The question was at which biaxial strain in the (0001) plane the mean nearest-neighbour distance of MgZnO2 (P3m1) would reach 1.9893 Å, within 0.0010 Å, and we answered it with PET-OMat-S calculations in UPET. Only the settings -1, 0, +1 and +2 % are admissible for the calculations.

We started at 0 % and got 1.9975 Å. At this point the value was too high. We knew that stretching a crystal usually moves its atoms apart, so we moved to -1 %, which gave 1.9894 Å. This was close enough to 1.9893 Å, so no further runs were needed.